The aim is to find, among 8 crystals of space group Pm, a crystal whose bulk modulus is 127.2 GPa to within 4.0 GPa. Each candidate is calculated in turn with PET-OMat-S using UPET. From earlier calculations, the volume per atom of each candidate is already known:

| candidate | volume per atom (Å³) |
|---|---|
| AlIn7AsN7 | 16.67 |
| Ag3Au2PdSn2 | 18.92 |
| NiPt3Si4 | 14.54 |
| NiPt3Si3Ge | 14.93 |
| Ta4Nb3MoC6 | 12.37 |
| Cu3Ag7Pd2Sn4 | 17.74 |
| Ti3IrSi4 | 14.53 |
| CoPt3Si4 | 14.38 |

The choice of candidates is guided by earlier results for crystals of space group Pm, in which a larger volume per atom has mostly gone together with a lower bulk modulus.

The search begins with CoPt3Si4, for which the bulk modulus is 181.0 GPa. As the result lies above the target, the search continues with AlIn7AsN7, where the volume per atom is larger at 16.67 Å³, and obtains 106.6 GPa. Being too low, this calls for a candidate with a volume per atom that is smaller. NiPt3Si3Ge, at 14.93 Å³, gives 159.0 GPa. Going by the results so far and the rule that guided the search, the crystal we want should have a volume per atom somewhere between 14.93 Å³ and 16.67 Å³, but none of the candidates still untried falls in that range. The closest result came from AlIn7AsN7, at 106.6 GPa, so this is where the search ends after three runs.